Which of 9 films that contain zirconium has a work function of 3.97 eV, within 0.08 eV? I calculate the work function candidate by candidate with r2SCAN in VASP 6.6.1. The table below lists the mean nearest-neighbour distance of each candidate, taken from earlier calculations.

| candidate | crystal structure | film | mean nearest-neighbour distance (Å) |
|---|---|---|---|
| Zr2HfTi3N6(100) | C2/m | 9.3 Å | 2.09 |
| Zr2CS(11-20) | P6_3/mmc | 8.5 Å | 2.33 |
| Zr2HfN3(010) | Immm | 4.5 Å | 2.22 |
| ZrIr2MoSi2(100) | Pmn2_1 | 5.7 Å | 2.46 |
| Zr5HfAgAu2(100) | Fmm2 | 6.9 Å | 2.86 |
| ZrBeB(11-20) | P-6m2 | 6.8 Å | 2.08 |
| ZrSiS(100) | P4/nmm | 12.4 Å | 2.57 |
| ZrTi2CN2(110) | I4/mmm | 6.6 Å | 2.10 |
| ZrNiP2(100) | P4/nmm | 3.6 Å | 2.29 |

I guide the choice by a trend seen in earlier results for films that contain zirconium: those with a larger mean nearest-neighbour distance mostly have a larger work function.

My first calculation is for Zr2CS(11-20). It gives 3.12 eV. The last value is too low. I continue with ZrSiS(100), whose mean nearest-neighbour distance of 2.57 Å is larger, and get 4.58 eV. I estimate with a straight line through the last two results that the target lies at a mean nearest-neighbour distance of about 2.47 Å. The nearest remaining candidate, ZrIr2MoSi2(100) (2.46 Å), gives 4.53 eV. Outcome: no crystal found. The window for the mean nearest-neighbour distance set by the results and the search rule runs from 2.33 Å to 2.46 Å, and I have no untried candidate inside it. Closest result: ZrIr2MoSi2(100), 4.53 eV.